# A search among crystals of four elements for a chosen shear modulus

I searched 9 crystals of four elements for a shear modulus of 62.8 GPa, allowing 3.0 GPa. The calculations were made with PET-OMat-S in UPET, one candidate after another. The table below lists the mean nearest-neighbour distance of each candidate, as known from earlier calculations.

| candidate | mean nearest-neighbour distance (Å) |
|---|---|
| TiAlCoAg (Pmmm) | 2.606 |
| Co2PdIrSi4 (Pm) | 2.320 |
| AlGaInN3 (P4mm) | 2.014 |
| AlGaInP3 (Pmm2) | 2.424 |
| TiSn3Se2S6 (C2) | 2.540 |
| RbKBaSr5 (Amm2) | 4.313 |
| ZrCu2PbSe4 (Pm) | 2.519 |
| FeCoNi4Pt3 (Cm) | 2.556 |
| Mg4Cd4Te7Se (P3m1) | 2.775 |

To choose the next candidate, I relied on earlier results for crystals of four elements: those with a larger mean nearest-neighbour distance mostly show a lower shear modulus.

The first candidate was AlGaInP3, for which the shear modulus came out as 40.8 GPa. That is too low, so I took a crystal with a smaller mean nearest-neighbour distance next: AlGaInN3, with a mean nearest-neighbour distance of 2.014 Å. It gave 88.4 GPa. From a linear estimate through the last two results, a mean nearest-neighbour distance of about 2.235 Å would be needed. The nearest candidate left was Co2PdIrSi4, at 2.320 Å, giving 80.8 GPa. I regret that the search ended without finding a crystal that meets the requirement. By the rule that guided it and by the results obtained, the mean nearest-neighbour distance of the wanted crystal should fall between 2.320 Å and 2.424 Å. No untried candidate lies in that interval. Of all the crystals computed, Co2PdIrSi4 came closest, with 80.8 GPa.